At which strain along [001] under uniaxial stress does the band gap of GeO2 (rutile) come to 1.516 eV, within 0.020 eV? This was determined from vdW-DF-cx calculations performed in SIESTA. Prior to these calculations, all structures were relaxed with PBEsol. Runs are available at -3, -2, -1 and 0 % and at no other settings.

The first calculation, at 0 %, gave 1.299 eV. The result at the limiting setting was too low, which left a single direction open for the search. The value obtained with -1 % was 1.402 eV. From a linear estimate through the last two runs, the target should be reached at roughly -2.1 %. At -2 %, the closest accessible setting, the value was 1.505 eV. With this value inside the tolerance, the search was concluded.